## Matching a set band gap within crystals of three elements

To find which of 10 crystals of three elements reaches a band gap of 5.2 eV within 0.2 eV, the band gap is calculated for one candidate after another with HSE06 in VASP. Structure relaxation was done separately, with PBEsol, before these calculations. Each candidate's mean atomic mass is available in advance, as listed here.

| candidate | mean atomic mass (u) |
|---|---|
| ScCuS2 (P3m1) | 43.16 |
| MgSnO2 (P-6m2) | 43.75 |
| K2HF (P4/mmm) | 24.55 |
| SnPb4Se5 (I4/mmm) | 134.24 |
| CdSn4Te5 (I4) | 122.53 |
| NaScO2 (I4_1/amd) | 24.99 |
| Si2GeN4 (I-42d) | 26.40 |
| SrTaO3 (cubic perovskite) | 63.31 |
| Sr3Ti2O7 (I4/mmm) | 39.22 |
| YScF6 (Fm-3m) | 30.98 |

Trend from earlier results, limited to crystals of three elements: higher mean atomic mass, mostly smaller band gap. Candidates are picked accordingly.

The search starts with Sr3Ti2O7, which gives 3.4 eV. Too low. The next choice is K2HF, whose mean atomic mass is lower at 24.55 u. It yields 5.3 eV. It matches the target of 5.2 eV. Search complete after two runs.